# The share of Te replaced by S at which WMo3Te8 (Pm) has the wanted lattice parameter a

Goal: find the share of Te replaced by S at which WMo3Te8 (Pm) has a lattice parameter a of 6.251 Å (±0.020 Å). All runs used PBE+D3(BJ) in VASP. Runs are only available at 0, 12.5, 87.5 and 100 %.

I started at 0 % and got 6.315 Å. The value from the first run, at the edge of the available settings, is too high. That leaves one direction only, and 87.5 % gives 5.793 Å. The last two runs, joined by a straight line, put the target near 11 %. The closest available, 12.5 %, gives 6.197 Å. No setting reaches 6.251 Å within the tolerance. 0 % and 12.5 % are neighbours and bracket it, but both miss. The closest is 12.5 % with 6.197 Å, and a straight line between the two results crosses 6.251 Å at about 7 %.